Search across 9 crystals that contain selenium. Target band gap: 0.92 eV ± 0.08 eV. Each candidate is run with PBE in GPAW. Earlier calculations supply volume per atom for all candidates, listed below.

```
candidate   structure  volume per atom (Å³)
NaBiSe2          R-3m                  27.6
K4SeS          P4/mmm                  36.3
GeBiSbSe4       I-4m2                  27.3
Cs2SeBr6        Fm-3m                  38.3
Cd3SeC           Pmmm                  21.7
FeCu2SnSe4       Fmm2                  23.6
YTlSeO           Pmm2                  29.5
GeSnSb2Se5         Cm                  28.5
SnSe        NiAs type                  28.2
```

Guide for the selection: in earlier results for crystals that contain selenium, volumes per atom and band gaps mostly rise together.

1. GeSnSb2Se5 is run first and gives 0.00 eV.
2. The result is below target, so K4SeS, with a larger volume per atom of 36.3 Å³, is next. It gives 2.21 eV.
3. This is too high, so a crystal with a smaller volume per atom comes next: YTlSeO, whose volume per atom is 29.5 Å³. It gives 0.52 eV.

Search closed without a match. From the results so far and the selection rule, the wanted crystal should have a volume per atom between 29.5 Å³ and 36.3 Å³, but none of the untried candidates falls in that range. Closest result: 0.52 eV for YTlSeO.